Target: a minimum direct gap of 7.406 eV for SiO2 (P6_322), within 0.020 eV. The setting varied is pressure, and each run is carried out with HSE06@PBE in GPAW 26.7.0. The crystal structures were relaxed beforehand with PBE. The workflow supports runs at the following settings only: 0, 2, 4, 6 and 8 GPa.

The search begins with a run at 0 GPa. The result is 7.277 eV. With the first run at the limit of the range giving too low a value, the remaining settings all lie on one side of it. Of these, 4 GPa is taken next. The result is 7.492 eV. A straight line through the last two runs reaches the target at about 2.4 GPa. The nearest available setting is 2 GPa, which gives 7.415 eV. With this value inside the tolerance, the workflow finishes.